Finding the biaxial strain in the (0001) plane that gives Hf5SnN8 (R-3m) a target density

The task was to determine at which biaxial strain in the (0001) plane Hf5SnN8 (R-3m) has a density of 10.176 g/cm³ to within 0.020 g/cm³. I answered it with PBE runs in VASP. Calculations can be carried out at -3, -2, -1 and 0 % and at no other setting.

Starting point: 0 %, result 9.944 g/cm³.

The value so far is too low. Since stretching a crystal usually lowers its density, I moved to -2 %, which gave 10.187 g/cm³.

The result lies within the tolerance of the target, so no further runs are needed.

The exact target of 10.176 g/cm³ corresponds to roughly -1.91 %, interpolated between the runs.